## Adjusting pressure to reach a chosen volume per atom for Cu2ZnSnSe4 (I-4)

This search looks for the pressure giving Cu2ZnSnSe4 (I-4) a volume per atom of 23.336 Å³, with a tolerance of 0.080 Å³. Each run is a MACE-MPA-0 calculation in MACE 0.3.16. The set-up allows 0, 0.5, 1 and 2 GPa only, so any answer has to come from one of these.

Starting at 0 GPa, the result is 23.949 Å³. Because pressure lowers the volume per atom, and the current value is too high, 0.5 GPa is the setting to try next. It gives 23.735 Å³. By a linear estimate the target sits at about 1.43 GPa, so the next run is at the nearest available setting, 1 GPa. Result: 23.532 Å³. The change was in the right direction but too small, so 2 GPa, further along, is tried next. It gives 23.156 Å³. Closing this one unmatched. 2 GPa is the closest result (23.156 Å³), but like its neighbour it sits outside the tolerance. Since 23.336 Å³ lies between the results for 1 GPa and 2 GPa, a straight-line estimate puts it at about 1.52 GPa.

Full list of runs, earliest at the top:

```
pressure (GPa)  volume per atom (Å³)
0                             23.949
0.5                           23.735
1                             23.532
2                             23.156
```